To find the strain along [001] under uniaxial stress that brings the mean nearest-neighbour distance of Al2GaAs3 (I-4m2) to 2.4571 Å within 0.0004 Å, a series of PBEsol calculations was run in VASP. Calculations are, however, available only at -1, 0, +1 and +2 %, so the answer must be drawn from these settings alone.

Starting at +2 %, one obtains 2.4630 Å. Because stretching a crystal usually moves its atoms apart, a value that is too high indicates which side of the range to explore. The next run, at 0 %, yields 2.4572 Å. The result lies within the tolerance, so no further runs are needed.